## Finding the biaxial strain in the (0001) plane that gives Sc3In2N5 (R-3m) the wanted band gap

Target for Sc3In2N5 (R-3m): a band gap of 2.403 eV, within 0.004 eV. I change the biaxial strain in the (0001) plane and calculate each setting with HSE06 in the unnamed plane-wave code. All geometries come from an earlier relaxation with PBE. Runs are possible at -1.5, -0.75, 0, +0.75 and +1.5 % and at no other setting.

First setting tried: 0 %. Result: 2.341 eV. The value is below the target. To find out which way to move, I ran −0.75 %, which gives 2.284 eV. The last two runs, joined by a straight line, point to about +0.82 %. The closest I can take is +0.75 %, which gives 2.393 eV.

Right direction, not far enough. Next is +1.5 %, further on, which gives 2.404 eV. Good enough: the result is within tolerance, and I made four runs in total. Interpolated between the runs, the setting for exactly 2.403 eV is about +1.432 %.